Here we search 14 crystals of three elements for a Debye temperature of 866 K within 10 K. We run PET-OMat-S calculations in UPET, one candidate after the other. Before starting, it helps to look at what is already known. The volume per atom of each candidate has been calculated before and is given below.

```
candidate  structure  volume per atom (Å³)
Al3NiCu2       P-3m1                 12.73
ZnGeAs2        I-42d                 23.55
NiIrRu2        P-6m2                 13.38
TiWN            P3m1                 12.26
Ga5InP6         P3m1                 21.77
Ti8CN7          Cmmm                  9.69
Si2Ge3Sn       I-4m2                 24.38
HfTiS4            Pc                 18.73
Ni3PdGe4          Pm                 14.42
Co2PtSi6       P-3m1                 13.92
AlFe3O6           R3                 10.09
CoAuSn2        P-3m1                 19.87
Al4AsP3         Amm2                 21.50
Al6CoCu2       P-3m1                 15.76
```

Among crystals of three elements, a larger volume per atom has mostly gone with a lower Debye temperature in earlier results. This tells us where to look first.

We begin with ZnGeAs2, which gives 314 K.

That is too low, so we turn to a crystal with a smaller volume per atom: AlFe3O6, with 10.09 Å³. It gives 685 K.

Too low. We therefore choose Ti8CN7, with a smaller volume per atom of 9.69 Å³, and obtain 864 K.

This result agrees with 866 K within the tolerance, and the search ends with this crystal after three runs.